Calculations with PBEsol in VASP 6.6.1 are used to find the share of Cd replaced by Sb at which the distance to the site's neighbours of CdCl2 (sheet) comes to 2.820 Å, allowing a deviation of 0.002 Å. The available settings are restricted to 0, 8.33, 14.29 and 25 %, and no intermediate values can be computed.

At 0 %, the starting point, the result is 2.630 Å. The first run used a setting at one end of the available range, and its result was too low. Only settings on one side therefore remain, and the next run uses 14.29 %, which gives 2.820 Å. The result is thus close enough to the target, and the search is complete after two runs.